**Which crystal fits? A target shear modulus among crystals of space group P6/mmm**

This search covers 15 crystals of space group P6/mmm. The goal is a shear modulus of 202 GPa, within 8 GPa. Candidates are calculated one at a time with PBE in VASP 6.6.1. Previous calculations provide the volume per atom for all candidates. They are listed in the following table.

| candidate | volume per atom (Å³) |
|---|---|
| CaCu5 | 15.39 |
| Hf | 22.22 |
| YH2Cl | 16.94 |
| NbB2 | 9.38 |
| LaH2Cl | 21.02 |
| SrAu2 | 26.18 |
| LuH2Cl | 15.55 |
| HgBi2 | 30.88 |
| ScH2Cl | 13.64 |
| TlBi2 | 32.75 |
| NaTl2 | 30.28 |
| TiB2 | 8.57 |
| Li3As | 21.68 |
| Zr | 23.13 |
| WO3 | 15.40 |

Earlier data on crystals of space group P6/mmm help here. In these, the shear modulus is mostly lower where the volume per atom is larger. This tells us which candidate to try.

First comes HgBi2. The calculated shear modulus is 13 GPa. We are below the target. Next is ScH2Cl, with a smaller volume per atom of 13.64 Å³. Its result is 34 GPa. Too low. We move to a smaller volume per atom and choose TiB2 (8.57 Å³). The result is 256 GPa. By a straight line through the last two results, we need a volume per atom of about 9.80 Å³. NbB2 has 9.38 Å³, the nearest value left. Its result is 206 GPa. NbB2 meets the target with 206 GPa. The search took four runs.